To find an electron affinity of 2.860 eV within 0.100 eV among 11 films that contain strontium, we calculated the candidates one at a time with LDA in VASP 6.6.1. Before these calculations, all structures had been relaxed with PBEsol. The band gap of every candidate is already known from earlier calculations:

```
candidate         crystal structure                     film  band gap (eV)
SrCu2S2(101)                 I4/mmm                   10.7 Å          0.627
SrSe(110)                 rock salt                    6.6 Å          0.966
SrCa2F6(100)                 I4/mmm                    7.8 Å          5.766
SrCdSnH2(11-20)                P3m1                    7.1 Å          0.668
SrCdF4(11-20)                  R-3m                    4.0 Å          4.355
SrCaH4(010)                       –   14 Å, H at the surface          2.638
SrAl2InSb(11-20)               P3m1                    4.5 Å          0.527
Sr2Ca2H7F(010)                    –   14 Å, F at the surface          2.685
Sr2Ca2SiGe(100)              Pmn2_1                    9.8 Å          0.204
SrHfO3(001)                    Pnma                   11.5 Å          3.731
Sr2Ca2H7Cl(010)                   –  14 Å, Cl at the surface          2.836
```

Since earlier results for films that contain strontium show a larger band gap mostly going with a smaller electron affinity, the search follows that pattern when choosing candidates.

Starting with SrHfO3(001), we get 2.400 eV. Since that is too low, we pick Sr2Ca2H7Cl(010), whose band gap is smaller at 2.836 eV. Its result is 2.779 eV. That matches the target of 2.860 eV, so the search ends here.